We look for the biaxial strain in the (001) plane at which ZrHf3O8 (Amm2) has a volume per atom of 11.4 Å³, within 0.1 Å³, and run PET-OMat-S+D3(BJ) calculations in UPET 0.3.1 to find it. Only -0.75, 0, +0.75 and +1.5 % are available as settings for the runs.

Our first run uses 0 % and returns 11.1 Å³.

With the value too low, we turn to +1.5 %, because stretching a crystal usually gives it more volume. This run gives 11.4 Å³.

This lies within the tolerance, so the search stops here after two runs.